### Selecting from crystals that contain tellurium by their effective electron masses

Which of 9 crystals that contain tellurium has an effective electron mass of 0.7 mₑ, within 0.1 mₑ? To answer this, r2SCAN calculations are run in GPAW on one candidate after another. Earlier calculations give the minimum direct gap for each candidate, as shown in the following table.

\begin{tabular}{lrr}
\hline
candidate & structure & minimum direct gap (eV) \\
\hline
Cs2TeBr6 & Fm-3m & 2.48 \\
K5NaTe3 & P-62m & 1.57 \\
TiOsTe & half-Heusler & 0.94 \\
Cd4Hg2Te4SeS & C2 & 0.51 \\
Cs2TeI6 & Fm-3m & 1.89 \\
Cs2TeCl6 & Fm-3m & 3.07 \\
Cd6HgTe6Se & Cm & 0.80 \\
Zn3Cd3TeS5 & P3m1 & 0.67 \\
BaTeF6 & Fdd2 & 6.06 \\
\hline
\end{tabular}

Earlier results suggest a useful rule for crystals that contain tellurium: where the minimum direct gap is larger, the effective electron mass is mostly larger as well. The search followed this rule in choosing candidates.

As a starting point, Cd4Hg2Te4SeS is calculated, giving an effective electron mass of 0.1 mₑ. As this is below the target, the next candidate is K5NaTe3, whose minimum direct gap of 1.57 eV is larger. Its calculation yields 0.3 mₑ. By a linear estimate from the last two runs, the target lies at a minimum direct gap of about 3.69 eV. The calculation for the nearest remaining candidate, Cs2TeCl6 with 3.07 eV, gives 0.7 mₑ. This crystal therefore meets the target of 0.7 mₑ, and no further candidates need to be examined.